The question is at which strain along [001] under uniaxial stress the minimum direct gap of AlGaIn2As4 (P-42m) equals 0.740 eV, to within 0.005 eV. It is answered by rSCAN calculations carried out in GPAW. Structural relaxation was performed separately, with r2SCAN. Runs are available only at the following settings: -0.8, 0, +0.8 and +1.6 %.

Starting at 0 %, the result is 0.711 eV. Since the value falls short of the target and a single point gives no slope, a run at +0.8 % follows. Result: 0.676 eV. The last two results, joined by a straight line, put the target near −0.66 %. The run is made at −0.8 %, the closest available setting, and gives 0.743 eV. The tolerance is met. No further runs are made.